Let us find, among 14 crystals of two elements, one whose maximum zone-centre phonon frequency without LO shift is 358.6 cm⁻¹ within 20.0 cm⁻¹. We calculate the candidates one by one with PET-MAD-S 1.6+D3(BJ) in UPET 0.3.1. The table below lists the mean nearest-neighbour distance of each candidate, known from earlier calculations.

| candidate | structure | mean nearest-neighbour distance (Å) |
|---|---|---|
| GaTe | C2/m | 2.54 |
| AlSb | zinc blende | 2.66 |
| P2S3 | P-1 | 2.12 |
| SnS2 | R-3m | 2.57 |
| AlF3 | R-3c | 1.80 |
| In2Te5 | Cmc2_1 | 2.82 |
| GaS | C2/m | 2.33 |
| SiC | P6_3mc | 1.88 |
| MoS2 | P6_3/mmc | 2.40 |
| ZnTe | wurtzite | 2.63 |
| Sb2Se3 | R-3m | 2.83 |
| AsP5 | Cm | 2.24 |
| Sb2Te3 | Pnma | 2.87 |
| CdTe | wurtzite | 2.82 |

Among crystals of two elements, a larger mean nearest-neighbour distance has mostly gone with a lower maximum zone-centre phonon frequency without LO shift in earlier results, which tells us where to look. The first candidate is Sb2Se3. Its maximum zone-centre phonon frequency without LO shift comes out as 211.4 cm⁻¹. This is too low, so a crystal with a smaller mean nearest-neighbour distance is chosen next: SnS2, with a mean nearest-neighbour distance of 2.57 Å. It gives 370.9 cm⁻¹. That is close enough. SnS2 gives 370.9 cm⁻¹, and the target of 358.6 cm⁻¹ is met after two runs.